Identification of a crystal with a prescribed Young's modulus among crystals that contain oxygen

Among 11 crystals that contain oxygen, the one with a Young's modulus of 200.3 GPa, within 5.0 GPa, is sought. The Young's modulus is calculated for one candidate at a time with PBEsol in VASP.

Earlier calculations provide the volume per atom of every candidate, as summarised in the table below.

```
candidate   structure  volume per atom (Å³)
Sr2WO4         I4/mmm                13.951
Y2SeO2          P-3m1                16.866
In2Cu3RhO6       C2/m                12.957
HfGeN2O            Cc                17.014
V2O3             R-3m                18.125
TlAgO2           R-3m                16.140
Si2GeSnO8        Cmmm                 9.282
CaZn2O3         I-4m2                13.395
Mg2Sc6O         Fm-3m                20.303
Ba2NbFeO6       Fm-3m                13.105
Mg6WSO12          R-3                10.142
```

Among crystals that contain oxygen, earlier results indicate that the Young's modulus is mostly lower where the volume per atom is larger. This trend was used in selecting candidates. Starting with Sr2WO4, a value of 186.4 GPa is obtained. This result is too low, so a crystal with a smaller volume per atom is taken next: CaZn2O3, with a volume per atom of 13.395 Å³. It gives 68.2 GPa. For CaZn2O3, the deviation from the target increased rather than decreased, indicating that the volume per atom does not fully account for the result. The search proceeds nonetheless. Since the value is too low, the search moves to a smaller volume per atom. For Mg6WSO12, with 10.142 Å³, 202.1 GPa is obtained. As this value lies within the tolerance of the target, the search among the crystals was concluded with this candidate.